Finding the strain along [001] under uniaxial stress that gives ZrHfO4 (P-4m2) a chosen maximum zone-centre phonon frequency without LO shift

The goal here is to find the strain along [001] under uniaxial stress at which ZrHfO4 (P-4m2) has a maximum zone-centre phonon frequency without LO shift of 677 cm⁻¹, within 2 cm⁻¹. We answer this with PBEsol, using VASP 6.6.1. The set of allowed settings is limited to -3, -2, -1 and 0 %.

As a starting point, we take 0 %. The result is 656 cm⁻¹. The first run used a setting at one end of the range, and its value came out too low. Only settings on one side remain, so the next run uses -1 %. It gives 665 cm⁻¹.

A straight line through the last two runs reaches the target at about -2.3 %. The nearest available setting is -2 %, which gives 677 cm⁻¹. Since this is close enough to 677 cm⁻¹, the search is complete.